At what share of Ga replaced by In does the Young's modulus of AlGa2Sb2As (Cm) reach 70.37 GPa, to within 0.60 GPa? Calculations with MACE-MPA-0 in MACE answer the question. The choice is limited, as the calculations can be carried out only at 0, 25, 50 and 75 %.

The first run, at 50 %, gives 63.12 GPa. This is below the target, but one run alone cannot say in which direction to move. A second run at 25 % gives 66.95 GPa. If the last two results are joined by a straight line, the target lies at about 3 %. The nearest setting available, 0 %, gives 70.71 GPa. That is within the tolerance, so the search stops here.